Here we search 10 crystals with the zinc-blende structure for a band gap of 0.375 eV, to within 0.090 eV. Each candidate is calculated in turn with PBEsol, using FLEUR. For the record, PBE was used to relax the crystal structures before these values were calculated. For every candidate, the mean atomic mass is known in advance, as the table shows.

| candidate | mean atomic mass (u) |
|---|---|
| AlAs | 50.95 |
| SiGe | 50.36 |
| CdSe | 95.69 |
| ScN | 29.48 |
| BiSb | 165.37 |
| GePb | 139.91 |
| GaBi | 139.35 |
| BAs | 42.87 |
| MgTe | 75.95 |
| AlN | 20.49 |

For crystals with the zinc-blende structure, earlier data suggest the mean atomic mass and the band gap mostly move in opposite directions: a higher mean atomic mass usually means a smaller band gap. This steers the search.

The search opens with AlN, and the result is 3.179 eV. The result is above the target. Moving to a higher mean atomic mass, we try GePb (139.91 u), which gives 0.000 eV. A straight line through the last two results puts the target at a mean atomic mass of about 125.82 u. Of the crystals left, GaBi comes nearest, at 139.35 u, and gives 0.000 eV. Since the value falls short, we turn to CdSe, with a lower mean atomic mass of 95.69 u. The result is 0.367 eV. This crystal meets the target, so the search is done.